Among 11 crystals that contain aluminium, a crystal with a minimum direct gap of 2.03 eV (tolerance 0.10 eV) was sought. Each candidate was calculated in turn with HSE06 in VASP 6.6.1. The structures were not relaxed in these runs. They had been relaxed earlier with r2SCAN.

For all candidates, the mean atomic mass was available beforehand, as listed below.

<table>
<tr><th>candidate</th><th>structure</th><th>mean atomic mass (u)</th></tr>
<tr><td>V2AlGaO8</td><td>P-1</td><td>27</td></tr>
<tr><td>Al3CuAs2Se2</td><td>P-4m2</td><td>57</td></tr>
<tr><td>AlGa3P4</td><td>P3m1</td><td>45</td></tr>
<tr><td>AlInAsP</td><td>P3m1</td><td>62</td></tr>
<tr><td>AlGaAg2O4</td><td>P-3m1</td><td>47</td></tr>
<tr><td>AlIn7N8</td><td>Pm</td><td>59</td></tr>
<tr><td>Al3B2As2P3</td><td>R3m</td><td>35</td></tr>
<tr><td>Al5Sb2As3</td><td>Imm2</td><td>60</td></tr>
<tr><td>Al4AsP3</td><td>Amm2</td><td>34</td></tr>
<tr><td>AlGa2InP4</td><td>P-42m</td><td>51</td></tr>
<tr><td>ZnAlNO</td><td>Pmc2_1</td><td>31</td></tr>
</table>

Earlier results for crystals that contain aluminium showed that those with a higher mean atomic mass mostly had a smaller minimum direct gap. This trend was used to choose the next candidate.

AlGaAg2O4 was calculated first. Its minimum direct gap came out at 3.82 eV. To bring the value down, a higher mean atomic mass was needed. AlInAsP, at 62 u, was calculated and returned 1.59 eV. By linear estimate, the target corresponded to a mean atomic mass of about 59 u. AlIn7N8 was the closest remaining match at 59 u and gave 1.02 eV. Against expectation from the mean atomic mass, the result for AlIn7N8 moved away from the target. The search was continued. Since the value fell short of the target, AlGa2InP4 was chosen for its lower mean atomic mass of 51 u. The result was 2.25 eV. Since the value exceeded the target, Al3CuAs2Se2 was chosen for its higher mean atomic mass of 57 u. The result was 2.07 eV. This crystal matched the requirement, and the search ended after five runs.